Target: a transverse speed of sound of 2.8 km/s, within 0.1 km/s, among 9 crystals of space group P4/mmm. Each candidate is calculated separately with PET-OMat-S in UPET.

The candidates, with their mean atomic mass, which is known already:

| candidate | mean atomic mass (u) |
|---|---|
| Ta2AlCu | 113.1 |
| Fe2Ni2Pd5Si | 78.9 |
| Fe4CoNi5 | 57.6 |
| CrCuTe2 | 92.7 |
| GeSnS2 | 63.9 |
| TaNbCN | 75.0 |
| BaSrPCl | 72.8 |
| Mn4Co3Pd | 62.9 |
| GaAlAs2 | 61.6 |

For crystals of space group P4/mmm, previous results show the transverse speed of sound is mostly lower where the mean atomic mass is higher. We use this to pick the next candidate.

First candidate: GeSnS2. Its transverse speed of sound comes out at 2.4 km/s. That's too low, so next is a crystal with a lower mean atomic mass: Fe4CoNi5, at 57.6 u. It gives 3.2 km/s. The last two results, joined by a straight line, point to a mean atomic mass of about 60.8 u. Among the candidates left, GaAlAs2 is nearest, with 61.6 u, and gives 2.5 km/s. Nothing found after three runs. The goal was 2.8 km/s, and the results point to a mean atomic mass somewhere between 57.6 u and 61.6 u. No candidate left to try sits in that range. The nearest value came from GaAlAs2, with 2.5 km/s.